A target transverse strain of -0.355 %, with a tolerance of 0.080 %, is set for Ag5Au3 (Pm). The required strain along [100] under uniaxial stress is located by calculations with PBEsol in VASP. Runs are possible only at the following settings: -2, -1, +1 and +2 %.

At -2 %, a value of 0.852 % is obtained in the first run. The value obtained so far is too high. Since a crystal that is stretched in one direction usually shrinks across it, +1 % was run next, and -0.392 % was obtained. This is within the tolerance, and the search ends after two runs. Exactly -0.355 % is estimated, by interpolation, to be reached at about +0.91 %.